The question is at what share of S replaced by Se the lattice parameter a of Li3PS4 (I-42m) reaches 5.8926 Å, to within 0.0060 Å. It is answered by calculations with SevenNet-0+D3(BJ) in SevenNet 0.13.0. The set-up allows 0, 25, 50, 75 and 100 % only, so any answer has to come from one of these.

We begin at 25 %, which gives 5.6878 Å. The result falls short of the target, but one run alone says nothing about the direction, so 0 % is tried next and gives 5.5483 Å. By a linear estimate the target sits at about 62 %, so the next run is at the nearest available setting, 50 %. Result: 5.7514 Å. On a straight line through the last two results, the target would lie at about 85 %. The nearest setting to hand is 75 %. It gives 5.8900 Å. That is near enough to 5.8926 Å. Search finished after four runs.

All runs so far, in the order they were made:

```
share replaced (%)   a (Å)
25                  5.6878
0                   5.5483
50                  5.7514
75                  5.8900
```